# Which of the films with (11-20) faces meets a target net spin moment per atom

Among 11 films with (11-20) faces, one with a net spin moment per atom of 0.7 μB within 0.1 μB is the goal. We compute the net spin moment per atom candidate by candidate with r2SCAN in the unnamed code. The structures we use had previously been relaxed with a different method, PBEsol. Previous calculations fix the density of states near the Fermi level of every candidate. The table below gathers these results.

```
candidate         crystal structure                    film  DOS within 0.2 eV of the Fermi level (states/eV per atom)
Co3Ru4(11-20)                  R-3m                   5.2 Å                                                      1.128
MgMnMo2N4(11-20)              P-3m1                   7.1 Å                                                      0.390
FeCo5(11-20)                  P-6m2                   6.1 Å                                                      0.764
LiFeO2(11-20)                  R-3m                   5.6 Å                                                      0.561
CoNiCu4(11-20)                 R-3m                   3.8 Å                                                      0.536
FeCo3(11-20)                  P-6m2                   7.4 Å                                                      0.707
CoCu2Ag(11-20)                P-6m2                   3.9 Å                                                      0.405
Zr3TiW2C6(11-20)                  –  9 Å, Ti at the surface                                                      0.325
CoCu2Ru(11-20)                 P3m1                   7.7 Å                                                      0.699
Ta2Nb3VC3(11-20)                  –   9 Å, V at the surface                                                      0.430
CoCuAg(11-20)                  P3m1                   4.0 Å                                                      0.451
```

Among films with (11-20) faces, a higher density of states near the Fermi level mostly goes with a larger net spin moment per atom, as earlier results show. The search uses this to pick candidates. First in line is FeCo5(11-20), with a calculated net spin moment per atom of 2.0 μB. To bring the result down, the next candidate is Zr3TiW2C6(11-20), whose density of states near the Fermi level of 0.325 states/eV per atom is lower. It gives 0.0 μB. The linear estimate from the two latest results points to a density of states near the Fermi level near 0.479 states/eV per atom. The closest remaining candidate is CoCuAg(11-20), at 0.451 states/eV per atom, which yields 0.7 μB. The search therefore ends with this crystal, after three runs.